# Target volume per atom for Ti2SiGe (Pmma): search over biaxial strain in the (010) plane

For Ti2SiGe (Pmma), we look for the biaxial strain in the (010) plane at which the volume per atom equals 17.44 Å³ to within 0.02 Å³. Each run uses r2SCAN in VASP. Runs are possible only at -1, 0, +1 and +2 %, so the answer is limited to these settings.

The first run, at 0 %, gives 17.51 Å³. The value so far is too high. Since stretching a crystal usually gives it more volume, the next run moves to −1 %. It gives 17.39 Å³. No setting meets the tolerance. The target of 17.44 Å³ lies between the results for −1 % and 0 %, which are neighbouring settings, but neither is close enough. The nearer one is −1 %, with 17.39 Å³. A straight line between the two results reaches the target at about −0.6 %.